Using LDA in GPAW, we search for the share of Mo replaced by W that gives MoSe2 (single layer) an ionisation energy of 5.57 eV, within 0.01 eV. All structures used here had first been relaxed with PBEsol. At settings other than 0, 25, 50, 75 and 100 %, no runs could be done.

A first run at 75 % results in 5.41 eV. The value is too low. Since a single run does not show the direction, a second run follows at 25 %, giving 5.52 eV. A linear estimate from the last two runs puts the target at about 2 %, so the next run is at 0 %, the nearest setting available. It gives 5.57 eV. This meets the target within the tolerance, which ended the search.